## Finding a crystal with a given formation energy among crystals of space group R-3

Using PBEsol in VASP 6.6.1, we look for a crystal with a formation energy of -1.245 eV/atom, within 0.080 eV/atom, among 12 crystals of space group R-3. The candidates are calculated one by one. We already know the mean atomic mass of all candidates. They are listed below.

| candidate | mean atomic mass (u) |
|---|---|
| TaNb6N7 | 59.75 |
| VPbB2O6 | 37.58 |
| RbSn2P3O12 | 33.77 |
| Pd4PtRuBi6 | 164.64 |
| MgFeO3 | 25.63 |
| Li2NbOsS6 | 48.94 |
| FeCo12Ir | 68.23 |
| MnNiC2O6 | 23.36 |
| V2InTlO6 | 51.71 |
| TiHgB2O6 | 36.61 |
| Ba2SrRuS6 | 65.57 |
| Al6WO12 | 28.30 |

Among crystals of space group R-3, earlier results show the formation energy mostly rising with the mean atomic mass: a higher mean atomic mass usually means a higher formation energy. This guides the search. We start with Al6WO12. Its formation energy is -2.831 eV/atom. The value is too low, so we choose FeCo12Ir, which has a higher mean atomic mass of 68.23 u. The calculation gives 0.033 eV/atom. From a linear estimate based on the last two runs, the target should lie at a mean atomic mass near 50.41 u. The closest candidate left is V2InTlO6, with 51.71 u. Its result is -1.620 eV/atom. A straight line through the last two results puts the target at a mean atomic mass of about 55.46 u. Of the remaining candidates, TaNb6N7 (59.75 u) comes nearest, and it gives -1.207 eV/atom. We are within the tolerance now, so the search stops here with this crystal after four runs.